Finding the strain along [001] under uniaxial stress at which TaNO (P2_1/c) reaches a target volume per atom

Which strain along [001] under uniaxial stress gives TaNO (P2_1/c) a volume per atom of 10.76 Å³, to within 0.01 Å³? This is determined by calculations with PBE in the unnamed code. Calculations are limited to -3.6, -2.4, -1.2 and 0 %.

The search begins at 0 %, which gives 10.87 Å³. The search moves to -2.4 %, because the value is too high and stretching a crystal usually gives it more volume. At -2.4 % the result is 10.73 Å³. The results at -2.4 % and 0 % lie on either side of the target. A run at -1.2 % gives 10.80 Å³. The search ends without a match. Interpolating linearly between -2.4 % and -1.2 % puts 10.76 Å³ near -1.9 %, but no available setting lies there. -2.4 % comes closest, at 10.73 Å³.